# Tuning the uniaxial stress of Cd2TeSe (Cm) by strain along [010] under uniaxial stress

Target: a uniaxial stress of 0.53 GPa for Cd2TeSe (Cm), within 0.10 GPa. The setting varied is strain along [010] under uniaxial stress, and the uniaxial stress is calculated with r2SCAN using GPAW. Runs are available only at -3, -1.5, +1.5 and +3 %.

First, at -1.5 %: -0.63 GPa. At this stage the value is too low. Given that more stretching needs more tensile stress, +1.5 % is the setting to try. It returns 0.59 GPa. The result meets the target (0.53 GPa) within tolerance. Search complete. Between the runs, interpolation puts exactly 0.53 GPa at about +1.35 %.